The question is which of 9 crystals of space group P4/mbm has a density of states near the Fermi level of 0.79 states/eV per atom, within 0.01 states/eV per atom. We calculate the density of states near the Fermi level one candidate at a time with r2SCAN in the unnamed code. We already have the volume per atom of every candidate from earlier calculations. The table sums it up.

| candidate | volume per atom (Å³) |
|---|---|
| Hf2TaSi2 | 17.09 |
| Zr2WSi2 | 17.03 |
| Th3Si2 | 25.72 |
| Hf3Ge2 | 18.74 |
| Ti2TaSi2 | 15.21 |
| Mo3B2 | 11.36 |
| TiTa2Si2 | 15.34 |
| Zr2TaSi2 | 17.62 |
| La2InNi2 | 22.54 |

For crystals of space group P4/mbm, earlier results point to a trend: the volume per atom and the density of states near the Fermi level mostly rise together. So a larger volume per atom suggests a higher density of states near the Fermi level, and we pick accordingly.

First up is Zr2WSi2, with a density of states near the Fermi level of 0.31 states/eV per atom. We fell short, so the next pick has a larger volume per atom. That is Th3Si2, with 25.72 Å³, giving 0.79 states/eV per atom. So this is the one, and the search ends here.